Finding the biaxial strain in the (0001) plane that gives TaWS4 (P-3m1) a chosen density

For TaWS4 (P-3m1), we look for the biaxial strain in the (0001) plane that gives a density of 7.2 g/cm³, to within 0.1 g/cm³. Each run is a PBE+D3(BJ) calculation in VASP 6.6.1. Only the settings -2.4, -1.2, 0, +1.2 and +2.4 % are open to calculation, and no values in between can be tried.

The search opens with a run at 0 %, which gives 7.5 g/cm³.

So far the value is too high. Physics gives a clear hint here: stretching a crystal usually lowers its density. Following that hint, we move to +2.4 % and obtain 7.2 g/cm³. This meets the tolerance, and no further runs are needed.